**Tuning the volume per atom of HfNbO4 (P-4m2) by strain along [110] under uniaxial stress**

The task is to locate the strain along [110] under uniaxial stress for which the volume per atom of HfNbO4 (P-4m2) equals 11.25 Å³, with a tolerance of 0.01 Å³. All runs use SevenNet-l3i5 in SevenNet. Because the runs were restricted to -3.6, -2.4, -1.2 and 0 %, intermediate settings are not considered here.

The search begins at 0 %, where the result is 11.30 Å³. It is known that stretching a crystal usually gives it more volume. With the current value too high, the search therefore continues at -2.4 %, where the result is 11.20 Å³.

A straight line through the last two runs reaches the target at about -1.2 %. The nearest available setting is -1.2 %, which gives 11.25 Å³. Since the target of 11.25 Å³ is met within the tolerance, the search stops here.